At which biaxial strain in the (0001) plane does the volume per atom of GaN (wurtzite) reach 11.389 Å³ within 0.020 Å³? Determined by calculations with Tersoff in LAMMPS 22 Jul 2025. Only the settings -2.25, -1.5, -0.75 and 0 % are available for runs.

At -1.5 %: 11.151 Å³.

The value so far is too low. Since stretching a crystal usually gives it more volume, the next setting is 0 %, which gives 11.379 Å³. That matches 11.389 Å³ within tolerance, and the search stops here, after two runs.